Search among crystals of three elements for a chosen maximum zone-centre phonon frequency without LO shift

This entry searches 11 crystals of three elements for a maximum zone-centre phonon frequency without LO shift of 406.6 cm⁻¹, within 20.0 cm⁻¹. Each candidate is calculated in turn with MACE-MPA-0 in MACE. The table lists the mean nearest-neighbour distance of each candidate, taken from earlier calculations.

| candidate | structure | mean nearest-neighbour distance (Å) |
|---|---|---|
| BSbO3 | P2_1/m | 1.504 |
| GaIn3P4 | Cm | 2.490 |
| Ti3Nb2N5 | I4/mmm | 2.113 |
| TiGe2O6 | I4/mmm | 2.083 |
| Co2NiCu2 | R3m | 2.481 |
| FeCoNi | Imm2 | 2.504 |
| LiInS2 | P3m1 | 2.433 |
| Al2AsP | F-43m | 2.408 |
| NbWSi2 | Pmc2_1 | 2.505 |
| ScTaO4 | I-4m2 | 2.006 |
| Ru2SiGe | Pmc2_1 | 2.477 |

Earlier results for crystals of three elements show that a larger mean nearest-neighbour distance mostly goes with a lower maximum zone-centre phonon frequency without LO shift. This guides the choice of candidates.

First candidate: LiInS2, with a maximum zone-centre phonon frequency without LO shift of 384.3 cm⁻¹.

Too low. Al2AsP is chosen next for its smaller mean nearest-neighbour distance of 2.408 Å. The result is 392.7 cm⁻¹.

The search ends with this crystal, after two runs. Its result is within the tolerance.